A target density for Zr3HfO8 (Amm2) and the biaxial strain in the (010) plane that yields it

Which biaxial strain in the (010) plane gives Zr3HfO8 (Amm2) a density of 7.370 g/cm³? A result within 0.009 g/cm³ counts as a hit. Runs are made with PBEsol in VASP. The calculations can be done only at -1, -0.5, 0, +0.5 and +1 %.

The first setting tried is 0 %. It yields 7.285 g/cm³. The last result was too low. The next step follows from the fact that stretching a crystal usually lowers its density. We therefore try -0.5 %. The run gives 7.331 g/cm³. By a straight line through the last two points, the target lies at about -0.92 %. We run at -1 %, the nearest setting. This gives 7.376 g/cm³. At -1 %, the result is 7.376 g/cm³. This lies within the tolerance. The search ends after three runs.